We searched for the pressure that gave Sb2TeS2 (I4/mmm) a lattice parameter a of 4.4316 Å, within 0.0060 Å. The calculations used PBE+D3(BJ) in VASP. We could run the calculations at 0, 1.5, 3, 4.5 and 6 GPa and at no other settings.

The first run was at 0 GPa. It gave 4.4604 Å. We had a value that was too high. The physics was clear: pressure usually shortens the lattice parameters. So 1.5 GPa came next. Its result was 4.4281 Å. This was within the tolerance. The search stopped.